Screening crystals that contain aluminium for a given minimum direct gap

The aim is to find, among 9 crystals that contain aluminium, a crystal whose minimum direct gap is 1.8 eV to within 0.1 eV. The minimum direct gap was computed with PBE in VASP 6.6.1, one candidate at a time. The following table lists the mean nearest-neighbour distance of each candidate, taken from earlier calculations.

| candidate | mean nearest-neighbour distance (Å) |
|---|---|
| Hf2VAlO8 (I-4) | 1.842 |
| Al6GaSbAs6 (Imm2) | 2.504 |
| AlAuAsBr (R3m) | 2.417 |
| YAlN2 (P4/mmm) | 2.295 |
| ScAlN2 (P-3m1) | 2.143 |
| ZnAlInO4 (Imma) | 1.993 |
| Al3BiSb2 (I-4m2) | 2.719 |
| Al12SbAs9P2 (Pm) | 2.454 |
| Al3InN4 (P-43m) | 1.953 |

Earlier results for crystals that contain aluminium show that those with a larger mean nearest-neighbour distance mostly have a smaller minimum direct gap. We use this to guide the choice of candidates.

The search begins with Al12SbAs9P2. Its minimum direct gap is 1.3 eV.

Since the result is too low, we moved to a smaller mean nearest-neighbour distance and calculated YAlN2 (2.295 Å), obtaining 0.3 eV.

With YAlN2, the result went the wrong way, which means the mean nearest-neighbour distance is not all that counts. We nevertheless continue the search. Since the result is too low, we moved to a smaller mean nearest-neighbour distance and calculated Hf2VAlO8 (1.842 Å), obtaining 1.8 eV.

The search is complete: this is the crystal being looked for.